Among 11 crystals that contain indium, which reaches a band gap of 1.71 eV to within 0.06 eV? ABINIT calculations with LDA, one candidate at a time, will tell. For every candidate, the formation energy is already available from previous calculations and is listed below.

```
candidate      structure  formation energy (eV/atom)
InIrP       half-Heusler                     -0.0084
InAuSb2             P3m1                      0.1137
ZnIn2Se4             I-4                     -0.5533
InNiSb      half-Heusler                     -0.1944
Ga2InSbAs2          P3m1                     -0.1888
ScAl2In3N6          P31m                     -0.9613
In3As2N            I-4m2                     -0.0398
ScAlIn2N4           R-3m                     -0.9114
GaIn2P3               Cc                     -0.2706
InAlN2             P-6m2                     -0.6216
NbInPt      half-Heusler                     -0.4502
```

Among crystals that contain indium, a higher formation energy has mostly gone with a smaller band gap in earlier results, and the search uses this. Starting with ZnIn2Se4, the band gap comes out at 0.85 eV. Since that is too low, ScAlIn2N4, with a lower formation energy of -0.9114 eV/atom, is next. Result: 1.71 eV. This crystal matches the target value 1.71 eV, so the search stops after two runs.